I look among 14 crystals of space group I4mm for one with a density of 8.75 g/cm³, within 0.20 g/cm³. Each candidate is calculated separately with PBE in VASP.

The mean atomic mass of each candidate is already known and listed below.

```
candidate     mean atomic mass (u)
ReMo2TeO12                    43.6
LaNi2SiBi                     98.7
SrAgSi3                       55.9
FeCoPd                        73.7
Ta2W2Mo                      165.1
ScAl4Ga2InN8                  32.5
TaVSe5                        89.5
YScInN3                       48.5
YAlInN3                       45.5
Sr3ZrMoO7                     46.8
LaAl3Hg                       84.1
LiYZn6P5                      49.5
EuGaRu2As                     99.7
Sc4Al2GaN7                    28.7
```

Among crystals of space group I4mm, earlier results show that a higher mean atomic mass mostly comes with a higher density. So I use the mean atomic mass to decide which candidate to try.

For TaVSe5, the first candidate, I get a density of 3.93 g/cm³.

Too low. The next candidate should have a higher mean atomic mass, so I pick EuGaRu2As (99.7 u), which gives 8.80 g/cm³.

It matches the target of 8.75 g/cm³ within the tolerance, so this is the crystal I was looking for.